Using PBEsol in the unnamed plane-wave code, I searched for the strain along [010] under uniaxial stress that brings the volume per atom of Al2Ru (Fddd) to 13.77 Å³, within 0.01 Å³. The settings are limited to -1.5, -0.75, 0, +0.75 and +1.5 %, so any run has to use one of them.

I started at 0 %, which gave 13.70 Å³. The current value is too low. Stretching a crystal usually gives it more volume, so I chose +1.5 % as the next setting. It gave 13.84 Å³. A linear estimate from the last two runs points to about +0.75 %. I used +0.75 %, the closest available setting, and it gave 13.77 Å³. Since this lies within the tolerance, no further runs were needed. The search took three runs in total.